## The biaxial strain in the (0001) plane at which W2SeS3 (P-3m1) reaches the wanted band gap

We looked for the biaxial strain in the (0001) plane that brings the band gap of W2SeS3 (P-3m1) to 0.64 eV, with a tolerance of 0.01 eV, using PBE+D3(BJ) in the unnamed plane-wave code. The calculations could be done at -1.2, 0, +1.2 and +2.4 % only.

At 0 %, the result is 0.69 eV.

This is higher than we want, and we need a second point to see which way to go. At +1.2 % we get 0.68 eV.

Since the last step helped but did not reach the target, we continued to +2.4 %, which gives 0.62 eV.

Neither +1.2 % nor +2.4 % gets within the tolerance of the target, even though 0.64 eV lies between their results and no setting lies between them. The best we have is +2.4 % at 0.62 eV. Interpolating linearly gives an estimate of about +2.0 %.